## The biaxial strain in the (001) plane required for a target mean nearest-neighbour distance of AlInAsP (Pmm2)

Calculations with PBE in VASP 6.6.1 are used to find the biaxial strain in the (001) plane that brings the mean nearest-neighbour distance of AlInAsP (Pmm2) to 2.4874 Å, within 0.0020 Å. Calculations are available only at the following settings: -1.2, 0, +1.2 and +2.4 %.

The run at −1.2 % comes first and gives 2.4656 Å. Because stretching a crystal usually moves its atoms apart and the value so far is too low, +1.2 % is the setting to try next. It gives 2.4868 Å. The result meets the target of 2.4874 Å within the tolerance, so no further run is needed. The search took two runs.